We look for the number of layers at which MoSeS (Pnma) has an electron affinity of 3.614 eV. A deviation of up to 0.008 eV is accepted. Each run is an HSE06@PBE calculation with GPAW. The geometries come from an earlier relaxation with r2SCAN+D3(BJ). Runs are only possible at 1, 2, 3 and 4 layers.

Starting point: 2 layers. This gives 3.680 eV. The value is above the target. To find the direction, a second run is made at 1 layer. The result is 3.615 eV. The result falls within the tolerance. The search is done, with two runs in total.